We ask at which biaxial strain in the (001) plane the band gap of MgSiAs2 (I-42d) reaches 1.340 eV, within 0.030 eV. We answer this with PBEsol calculations in VASP. Calculations are available only at -3, -1.5, 0, +1.5 and +3 %.

We start at 0 %. This gives 1.060 eV.

This value is too low. One run does not show the direction, so we try +1.5 %. It gives 0.932 eV.

A linear estimate places the target near -3.3 %. The closest available setting is -3 %. The run gives 1.357 eV.

The target, 1.340 eV, is thus met within the tolerance. In total the search took three runs.